The question is which of 11 crystals of space group Cm that contain phosphorus reaches an effective hole mass of 0.160 mₑ within 0.006 mₑ. Calculations with PBEsol in VASP address one candidate at a time. For each candidate, the band gap is already available from earlier calculations. Values are listed below.

\begin{tabular}{lr}
\hline
candidate & band gap (eV) \\
\hline
Al6Sb2As3P & 1.012 \\
B6AsP5 & 1.019 \\
Al5GaAs3P3 & 1.290 \\
Al3Ga3InP7 & 1.370 \\
AlGa2In2P5 & 1.357 \\
Al3In3AsP5 & 1.450 \\
AlGa3In2As3P3 & 0.688 \\
Ga5InAs5P & 0.384 \\
AlGa2In2As2P3 & 0.837 \\
Al2Ga3InP6 & 1.291 \\
Al4GaAs2P3 & 1.159 \\
\hline
\end{tabular}

The choice relies on earlier results for crystals of space group Cm that contain phosphorus: where the band gap is larger, the effective hole mass is mostly larger.

The first candidate is Al6Sb2As3P, with an effective hole mass of 0.235 mₑ.

Above target. AlGa3In2As3P3, whose band gap is smaller at 0.688 eV, gives 0.157 mₑ.

This crystal is the one sought. Search complete.